Calculations with optB88-vdW in Quantum ESPRESSO 7.5 were used to find the pressure at which HgSe (rock salt) attains a change in volume per atom of -4.6 %, within 0.3 %. Calculations can be performed only at the following settings: 1.5, 3, 4.5 and 6 GPa.

A first run was made at 6 GPa and gave -7.8 %. Since the first run, at the outermost setting, gave too low a value, only one direction was left open. Accordingly, 3 GPa was examined next, and -4.4 % was obtained. The target is thus reached at 3 GPa, with -4.4 %.